This search covered 11 crystals that contain cadmium and sought a formation energy of −0.821 eV/atom, within 0.020 eV/atom. Each candidate was calculated individually with PET-OMAD-S+D3(BJ) using UPET.

The following table contains the mean atomic mass of all candidates, which was known in advance.

```json
[
  {"candidate": "InCd2CuSe4", "structure": "I-42m", "mean atomic mass (u)": 89.88},
  {"candidate": "Zn2CdSeS2", "structure": "I-4m2", "mean atomic mass (u)": 64.38},
  {"candidate": "Zn4CdS5", "structure": "R3m", "mean atomic mass (u)": 53.42},
  {"candidate": "ZnCd3Te2Se2", "structure": "Pm", "mean atomic mass (u)": 101.97},
  {"candidate": "Cd4TeSe2S", "structure": "Pmm2", "mean atomic mass (u)": 95.91},
  {"candidate": "Mg3Zn2Cd3S8", "structure": "Pm", "mean atomic mass (u)": 49.84},
  {"candidate": "Zn3CdSe3S", "structure": "R3m", "mean atomic mass (u)": 72.19},
  {"candidate": "Zn4CdTe2Se3", "structure": "R3m", "mean atomic mass (u)": 86.60},
  {"candidate": "Be3CdSe3S", "structure": "R3m", "mean atomic mass (u)": 51.05},
  {"candidate": "MgZn3Cd4Te8", "structure": "I-4m2", "mean atomic mass (u)": 105.68},
  {"candidate": "Zn3CdHg2Te3Se3", "structure": "P31m", "mean atomic mass (u)": 110.79}
]
```

For crystals that contain cadmium, earlier results indicated that the formation energy was mostly higher when the mean atomic mass was higher. The choice of candidates followed this trend.

For ZnCd3Te2Se2, calculated first, the formation energy came out as −0.380 eV/atom.

The value lay above the target, and the search moved to a lower mean atomic mass. The candidate Zn4CdS5, with a mean atomic mass of 53.42 u, gave −0.813 eV/atom.

This crystal was therefore identified as the one sought, and the search ended after two runs.